# Which of the crystals that contain gallium has the maximum zone-centre phonon frequency without LO shift we want

Out of 15 crystals that contain gallium, which one has a maximum zone-centre phonon frequency without LO shift of 1140.79 cm⁻¹, within 20.00 cm⁻¹? We calculate maximum zone-centre phonon frequency without LO shift one candidate at a time with PBE in VASP. From earlier calculations we already know the mean nearest-neighbour distance for every candidate. The table lists them.

| candidate | mean nearest-neighbour distance (Å) |
|---|---|
| Ga3In3AsP5 (P3m1) | 2.4612 |
| AlGa2N3 (Imm2) | 1.9236 |
| Ga2BAsN4 (Pm) | 1.7720 |
| Al2Ga3As5 (I-4m2) | 2.4853 |
| GaInTeSe (P4/mmm) | 2.8983 |
| AlGaIn2N4 (Cm) | 1.9887 |
| YAl2GaN4 (P3m1) | 1.9612 |
| ScAlGa2N4 (P-42m) | 1.9582 |
| Al7GaN8 (Pm) | 1.9049 |
| AlGaSbN (Pmm2) | 2.1595 |
| AlGa2Sb3 (Imm2) | 2.6906 |
| Al4GaSb5 (R3m) | 2.6962 |
| AlGa5As2P4 (P3m1) | 2.3748 |
| AlGaNi2 (Heusler) | 2.5146 |
| LiGaO2 (P4/mmm) | 1.9261 |

Looking at earlier results for crystals that contain gallium, we see that a larger mean nearest-neighbour distance usually comes with a lower maximum zone-centre phonon frequency without LO shift. That tells us where to look.

1. Starting with AlGa2Sb3, the result is 303.26 cm⁻¹.
2. Since the result is below the target, we pick Ga2BAsN4 with its smaller mean nearest-neighbour distance of 1.7720 Å. That gives 1138.51 cm⁻¹.

So the search stops here: this crystal is the one, found after two runs.